**Which of the crystals of space group Pmmm has the wanted maximum zone-centre phonon frequency without LO shift**

The question was which of 14 crystals of space group Pmmm had a maximum zone-centre phonon frequency without LO shift of 209 cm⁻¹, within 20 cm⁻¹. I calculated the maximum zone-centre phonon frequency without LO shift for one candidate at a time with PET-MAD-S 1.6 in UPET 0.3.1. The mean nearest-neighbour distance of each candidate was already known from earlier calculations:

```
candidate   mean nearest-neighbour distance (Å)
CdHg2SnS4                                2.7557
Y3ScGa2N6                                2.3278
HfTi3Ge4                                 2.6332
ZrTaGe2                                  2.6971
Ti2SiGe                                  2.6185
ZrHfTa2Si4                               2.6095
TiTaSi2                                  2.5803
W3GeO8                                   1.9327
Hg4SeS3                                  2.7649
ZrHfNb2Si4                               2.6238
Pb4SeS3                                  2.9973
HfNbSiGe                                 2.6624
Zr2NbVSi4                                2.5995
Pb4Se3S                                  3.0471
```

In earlier results for crystals of space group Pmmm, the maximum zone-centre phonon frequency without LO shift was mostly lower when the mean nearest-neighbour distance was larger, which I used to pick the next candidate. The first candidate was ZrHfTa2Si4, and its maximum zone-centre phonon frequency without LO shift came out as 371 cm⁻¹. Too high, so I moved to a larger mean nearest-neighbour distance and tried Hg4SeS3, whose mean nearest-neighbour distance is 2.7649 Å. The result was 229 cm⁻¹. With this crystal inside the tolerance, the search was complete after two runs.